To find the thickness of a film with (001) faces at which GeTe (P4/nmm) has an electron affinity of 4.01 eV within 0.01 eV, runs at several settings are calculated with PBEsol in the unnamed plane-wave code. Calculations are available only at 4.4, 8.8, 13.3 and 17.7 Å.

Starting at 8.8 Å, the result is 4.09 eV. This is above the target. One run does not show which way to go, so a second run is made at 13.3 Å. It gives 4.14 eV. The last step led away from the target, so 4.4 Å, on the opposite side, comes next. It gives 4.01 eV. The result is within the tolerance, and with that the search is complete after three runs.